**Matching a target mean nearest-neighbour distance in LaS (rock salt) through the pressure**

The question is at which pressure the mean nearest-neighbour distance of LaS (rock salt) reaches 2.8711 Å, within 0.0030 Å. I answered it with calculations using PBEsol in VASP. As for the grid, it covers 0, 1.5, 3, 4.5 and 6 GPa and nothing in between, since no other settings could be run.

First try: 0 GPa, which gives 2.9019 Å. So far the result is too high, and pressure usually brings the atoms closer together. That points to 3 GPa, and running it gave 2.8719 Å. That matches 2.8711 Å within tolerance, so the search is done.